Here the task is to tune the pressure until the density of HgPbSeS (R3m) is 7.2 g/cm³, within 0.1 g/cm³. The runs are done with rev-vdW-DF2 in VASP. The settings you can choose from are 0, 1, 2 and 3 GPa, and nothing in between can be run.

Starting at 0 GPa, we obtain 6.7 g/cm³. The current value is too low. We know that pressure raises the density. That points to 1 GPa as the next setting, and it gives 6.9 g/cm³. This is an improvement, but not yet enough, so we continue to 2 GPa and get 7.0 g/cm³. The last step went the right way but not far enough, so we go on to 3 GPa. It gives 7.2 g/cm³. That meets the target of 7.2 g/cm³ within the tolerance, and the search ends.

The table below lists all the runs described above, in the order in which they were made.

| pressure (GPa) | density (g/cm³) |
|---|---|
| 0 | 6.7 |
| 1 | 6.9 |
| 2 | 7.0 |
| 3 | 7.2 |